I looked for one of 10 crystals of space group P6_3/mmc with a maximum zone-centre phonon frequency without LO shift of 629.2 cm⁻¹ within 20.0 cm⁻¹, calculating the candidates one by one with PBE in the unnamed plane-wave code. Here are the mean nearest-neighbour distances of the candidates, as known from previous calculations:

| candidate | mean nearest-neighbour distance (Å) |
|---|---|
| ScGa3C3 | 2.1014 |
| RbNiCl3 | 2.6427 |
| Pt2Si3 | 2.4777 |
| TaSnS2 | 2.5748 |
| YAlO3 | 1.9462 |
| MgSn3 | 3.2889 |
| Li2AuP | 2.5277 |
| Zn4AlInO7 | 1.9775 |
| LiScO2 | 1.8628 |
| InCuO2 | 1.9377 |

I chose candidates with one trend in mind: in earlier results for crystals of space group P6_3/mmc, those with a larger mean nearest-neighbour distance tend to have a lower maximum zone-centre phonon frequency without LO shift. The search began with Zn4AlInO7, giving 698.4 cm⁻¹. With the result too high, I turned to Pt2Si3, which has a larger mean nearest-neighbour distance (2.4777 Å), and obtained 331.4 cm⁻¹. A straight line through the last two results puts the target at a mean nearest-neighbour distance of about 2.0718 Å. Of those left, ScGa3C3 comes nearest with 2.1014 Å, and it gave 674.8 cm⁻¹. No luck, I'm sorry to say. The search is done, and whilst the results and the guiding rule suggest a mean nearest-neighbour distance somewhere from 2.1014 Å to 2.4777 Å, there isn't an untried candidate within those bounds. Of everything tested, ScGa3C3 came nearest, at 674.8 cm⁻¹.